**Identifying a crystal with the required elastic constant C12 among crystals that contain iron**

The aim is to identify which of 9 crystals that contain iron has an elastic constant C12 of 247 GPa, within 7 GPa. The elastic constant C12 is calculated for one candidate at a time, using LDA in SIESTA 5.4.2.

For all candidates, the volume per atom has already been calculated. The values are collected below.

| candidate | structure | volume per atom (Å³) |
|---|---|---|
| Mn2FeSb | F-43m | 12.52 |
| FeCoTe2 | P-4m2 | 20.14 |
| TaFe3 | Cu3Au type | 11.52 |
| Fe3Sn | Cu3Au type | 12.75 |
| FeNi3 | Cu3Au type | 10.24 |
| NbFeSb | half-Heusler | 16.86 |
| VFeSb | half-Heusler | 15.40 |
| VFe3 | Cu3Au type | 10.35 |
| FeNi | P4/mmm | 10.32 |

Among crystals that contain iron, a larger volume per atom has mostly been found together with a lower elastic constant C12 in earlier results, and the search is directed accordingly.

For FeCoTe2, the first crystal considered, the calculation gives 41 GPa. Since the result falls short of the target, the next candidate should have a smaller volume per atom. VFe3, at 10.35 Å³, is selected and yields 252 GPa. This crystal is therefore the one sought, and the search ends after two runs.